Calculations with r2SCAN, carried out in GPAW 26.7.0, are used to find the thickness of a film with (110) faces at which CdSe (zinc blende) has a minimum direct gap of 1.74 eV, to within 0.03 eV. At settings other than 4.3, 6.5, 8.7 and 10.9 Å, no runs could be done.

The calculation at 10.9 Å serves as a starting point and gives 1.62 eV.

The first run was made at one end of the available range of settings, and its value was too low. Only settings on one side therefore remain, and the next run, at 8.7 Å, gives 1.76 eV.

The result therefore agrees with the target of 1.74 eV within the tolerance, and no further run is needed.